Finding the thickness of a film with (100) faces that gives GeO2 (rutile) a chosen electron affinity

Our aim is an electron affinity of 6.248 eV for GeO2 (rutile), within 0.010 eV, by choosing the thickness of a film with (100) faces. We find the right setting through LDA calculations done with GPAW 26.7.0. Keep in mind that runs are possible at 4.4, 6.6, 8.8 and 11 Å and at no other settings.

We start with 11 Å and obtain 6.498 eV. Too high at the first, end-of-range setting. That leaves settings on one side only. The next, 8.8 Å, gives 6.437 eV. That step helped, though not enough, so we continue to 6.6 Å. The result there is 6.356 eV. We moved in the right direction but did not go far enough. The next run is at 4.4 Å, further on, and gives 6.254 eV. Since this falls within the tolerance, the search ends after four runs.